# On the biaxial strain in the (010) plane required for a given band gap of ZnSiN2 (Pna2_1)

For ZnSiN2 (Pna2_1), the biaxial strain in the (010) plane is sought at which the band gap comes to 3.098 eV, within 0.020 eV. Each run is a calculation with PBEsol in VASP. The set of settings at which calculations were possible is limited to 0, +0.8, +1.6 and +2.4 %.

Calculated at 0 %, the value is 3.397 eV. A value that is too high at an extreme setting leaves only one direction open. Accordingly, +0.8 % was examined next, and it gave 3.333 eV. The value approached the target without reaching it, so the setting is taken further, to +1.6 %, where the result is 3.220 eV. Drawing a straight line through the two most recent results suggests about +2.46 %. The run is therefore made at +2.4 %, the nearest available setting, and yields 3.095 eV. The result is therefore within the tolerance, and the search concludes.